Using SevenNet-l3i5 in SevenNet, we look for the share of In replaced by Ga that brings the density of InN (zinc blende) to 6.20 g/cm³, within 0.04 g/cm³. Runs are available at 0, 25, 50, 75 and 100 % and at no other setting, so the answer must be one of these.

A first calculation at 50 % gives 6.38 g/cm³. The result is above the target. To find the direction, we run at 0 % as well, and obtain 6.61 g/cm³. A linear estimate from the last two runs points to about 89 %. We run at 100 %, the closest setting we have, and get 5.91 g/cm³. We now know the target falls between 50 % and 100 %. At 75 % we obtain 6.18 g/cm³. That value lies close enough to the target, 6.20 g/cm³, and we stop after four runs. An interpolation gives about 72.5 % as the setting for exactly 6.20 g/cm³.